**Shear strain between [1-100] and [0001] as a control parameter for the minimum direct gap of HfSeS (P3m1)**

At which shear strain between [1-100] and [0001] does HfSeS (P3m1) reach a minimum direct gap of 2.412 eV, within 0.008 eV? We determine this by HSE06 calculations with PySCF 2.15.1. The calculations used structures that had first been relaxed with PBE+D3(BJ). For this question, only the settings 0, +2.25, +4.5 and +6.75 % are open to us in the runs.

The first run, at 0 %, gives 2.468 eV. Because the opening run was made at an extreme setting and already gave a value that is too high, the search can only move in one direction. We continue with +4.5 %, which yields 2.398 eV. Since the results at 0 % and +4.5 % bracket the target, the next run is at +2.25 %, in between. Result: 2.437 eV. No available setting meets the tolerance. The target of 2.412 eV falls between the results for the neighbouring settings +2.25 % and +4.5 %, yet both miss it by too much. Closest is +4.5 %, which gave 2.398 eV. Interpolating linearly between the two results, the target would be reached at about +3.7 %.